Pressure at which Ti6GaPb (P-6m2) attains the wanted lattice parameter c

At which pressure does the lattice parameter c of Ti6GaPb (P-6m2) come to 4.7232 Å, within 0.0050 Å? This is answered by PET-MAD-S 1.6 calculations carried out in UPET 0.3.1. Only 0, 2, 4 and 8 GPa are supported as settings for new runs.

Starting at 0 GPa, the result is 4.7482 Å. It is known that pressure usually shortens the lattice parameters. With the current value too high, 4 GPa was therefore chosen next, and 4.6949 Å was obtained. From a straight line through the last two results, the target is expected at about 1.9 GPa. The run at 2 GPa, the nearest possible, gives 4.7224 Å. Since the target is reached within the tolerance, the search is complete.